Among 15 crystals of space group R3, the search looks for one with a minimum optical phonon frequency of 123.68 cm⁻¹, within 4.00 cm⁻¹. Each candidate is calculated separately with PET-OMAD-S in UPET 0.3.1. Earlier calculations provide the bulk modulus for the candidates as follows.

```
candidate   bulk modulus (GPa)
Sn3TeSe3S2                25.1
Co3IrSi4                 233.3
MgZnSn2O6                151.9
MgCdGe2O6                163.7
Co4Si3Ge                 214.1
AlGa7As6N2                76.2
Ti3V3GaGe                137.5
Mg2SiGeSe6                61.4
Si3Ge3N8                 222.9
InAgAu4                  137.4
Al6SbAs4P                 66.4
Li2TaVSe6                 43.9
Li2TiWO6                 117.1
Li2TiMoO6                108.2
Co3PdSi4                 214.3
```

The choice of candidate follows a trend from earlier results for crystals of space group R3: where the bulk modulus is higher, the minimum optical phonon frequency is mostly higher as well. For Si3Ge3N8, the first candidate, the result is 165.21 cm⁻¹. Since the value is above the target, a crystal with a lower bulk modulus is chosen next. This is MgCdGe2O6, at 163.7 GPa, and it gives 128.81 cm⁻¹. From the last two results, a linear estimate puts the target at about 155.4 GPa in bulk modulus. Among those left, MgZnSn2O6 is nearest at 151.9 GPa, and its result is 123.40 cm⁻¹. This crystal meets the target of 123.68 cm⁻¹, found after three runs.